Finding the pressure for a set band gap in H4SeCN2 (P2_12_12)

At which pressure does the band gap of H4SeCN2 (P2_12_12) come to 2.49 eV, within 0.03 eV? Calculations with PBEsol+D3(BJ) in PySCF answer this. A separate method, HSE06+D3, supplies the relaxed crystal structures used here. Only the settings 0, 1, 2 and 3 GPa are available for this search.

The first run, at 3 GPa, gives 2.19 eV. The first result, from a setting at the end of the range, lies below the target. The remaining settings all lie on one side, and the search picks 1 GPa from them. This run returns 2.48 eV. This lies within the tolerance, so the search stops here.